This search looks for a crystal with a maximum zone-centre phonon frequency without LO shift of 639.1 cm⁻¹, within 20.0 cm⁻¹, among 13 crystals that contain zinc. The maximum zone-centre phonon frequency without LO shift is calculated with SevenNet-0+D3(BJ) in SevenNet 0.13.0, one candidate at a time. The following table lists the mean atomic mass of the candidates, which is already known.

| candidate | mean atomic mass (u) |
|---|---|
| Mg4ZnSnO6 (P-3m1) | 31.4 |
| ZnCd2O3 (Imm2) | 56.4 |
| Mg2Zn3Cd2S7 (R3m) | 49.6 |
| ZnTe (P6_422) | 96.5 |
| Sc2ZnSiO6 (P2_1/c) | 27.9 |
| ZnSnSe2 (R3m) | 85.5 |
| CaZnCdTe3 (P3m1) | 100.1 |
| TiZn2SnO6 (R3) | 39.3 |
| Sc2ZnSe2S2 (Cmm2) | 53.9 |
| MnZnCd2Te4 (Cm) | 106.9 |
| ZnAlAsSe (R3m) | 61.6 |
| Mg2Zn2CdO5 (R3m) | 37.2 |
| Zn2PI (R3m) | 72.2 |

Earlier results cover crystals that contain zinc. They show that a higher mean atomic mass mostly comes with a lower maximum zone-centre phonon frequency without LO shift. The workflow uses this to pick candidates.

The first calculation is for Sc2ZnSiO6. The maximum zone-centre phonon frequency without LO shift is 730.8 cm⁻¹.

The value is too high. TiZn2SnO6 is calculated next, because its mean atomic mass of 39.3 u is higher. The result is 647.9 cm⁻¹.

With 647.9 cm⁻¹, TiZn2SnO6 meets the target. In total, two runs were made.